**Finding the pressure that gives SrSe (rock salt) a chosen volume per atom**

The volume per atom of SrSe (rock salt) should come to 31.198 Å³, within 0.200 Å³. The question is which pressure achieves this. Runs with PBE in GPAW 26.7.0 are used to find out. The search is limited to 0, 2, 4 and 6 GPa. Runs cannot be made at any other setting.

A first calculation at 4 GPa gives 28.796 Å³. So far the result is too low. Since pressure lowers the volume per atom, the search moves to 2 GPa. That run gives 29.884 Å³. A linear estimate from the last two runs points to about -0.4 GPa. The closest setting that can be used is 0 GPa. The result there is 31.217 Å³. The result meets the target of 31.198 Å³ within the tolerance. The search stops after three runs.